The aim is to find, among 8 crystals of space group P6_3/mcm that contain silicon, one with a bulk modulus of 167.2 GPa, within 3.0 GPa. Candidates are calculated one after the other with MACE-MPA-0 in MACE 0.3.16. Known values of the formation energy, from previous calculations, for all candidates:

| candidate | formation energy (eV/atom) |
|---|---|
| Hf3W2Si3 | -0.607 |
| In2Si3O9 | -2.447 |
| Y2Si3O9 | -3.258 |
| Nb3W2Si3 | -0.434 |
| Zr3Mo2Si3 | -0.734 |
| Zr3Ta2Si3 | -0.778 |
| Ti3W2Si3 | -0.589 |
| Lu2Si3O9 | -3.272 |

Previous results on crystals of space group P6_3/mcm that contain silicon indicate that the bulk modulus is mostly higher when the formation energy is higher. This trend directs the search. The search starts with Nb3W2Si3, which gives 230.1 GPa. Too high. A crystal with a lower formation energy is chosen, In2Si3O9 (-2.447 eV/atom), and gives 132.5 GPa. The result falls short of the target. Next comes Zr3Ta2Si3, whose formation energy is higher at -0.778 eV/atom. Result: 167.1 GPa. With this result inside the tolerance, the crystal is identified and the search is complete after three runs.